This section determines the share of Ti replaced by Co at which the mean nearest-neighbour distance of Ti (hcp) reaches 2.90 Å, within 0.02 Å. The question is answered by calculations with MEAM in LAMMPS 22 Jul 2025. Calculations can be performed only at the following settings: 0, 50, 83.3 and 100 %.

The search begins at 83.3 %, where the result is 2.51 Å. The result lies below the target. Since one run alone does not show which way to go, a further calculation follows at 100 %. It yields 2.50 Å. The value moved away from the target. The direction is therefore reversed, and a run at 50 % produces 2.53 Å. The last step went in the right direction but not far enough. The next run is therefore made at 0 %, further along, and gives 2.90 Å. The target is thereby reached within the tolerance, and the search closes after four runs.

The runs described above are listed in the following table in the order in which they were carried out.

\begin{tabular}{lr}
\hline
share replaced (\%) & mean nearest-neighbour distance (Å) \\
\hline
83.3 & 2.51 \\
100 & 2.50 \\
50 & 2.53 \\
0 & 2.90 \\
\hline
\end{tabular}